Target: a mean nearest-neighbour distance of 2.537 Å, within 0.020 Å. Candidates: 11 crystals that contain vanadium. Each is calculated in turn with BLYP in VASP.

The following table gives each candidate with its mean atomic mass, known beforehand.

| candidate | mean atomic mass (u) |
|---|---|
| V3Ir (Pm-3n) | 86.26 |
| VB (Cmcm) | 30.88 |
| V2FeMo (Heusler) | 63.42 |
| Zr3VC4 (Cmmm) | 46.58 |
| V2FeW (Heusler) | 85.39 |
| VRu (CsCl type) | 76.01 |
| VMo7 (P4/mmm) | 90.32 |
| V2AlC (P6_3/mmc) | 35.22 |
| V4N (Pm-3m) | 43.55 |
| VRh (CsCl type) | 76.93 |
| V3Pt (Pm-3n) | 86.98 |

Guide for the search: earlier results for crystals that contain vanadium. In these, the mean nearest-neighbour distance is mostly larger where the mean atomic mass is higher.

Run 1: V3Ir. Result: 2.494 Å. The value lies below the target. So the next candidate should have a higher mean atomic mass. VMo7 is chosen, at 90.32 u. Its result is 2.752 Å. The last two results define a straight line. It reaches the target near a mean atomic mass of 86.94 u. V3Pt is the nearest candidate left, at 86.98 u. It gives 2.510 Å. Outcome: no crystal found. Range expected for the mean atomic mass: 86.98 u to 90.32 u. This range follows from the results so far and the search rule. No untried candidate lies within it. Closest result: 2.510 Å, obtained for V3Pt. Runs made in total: three runs.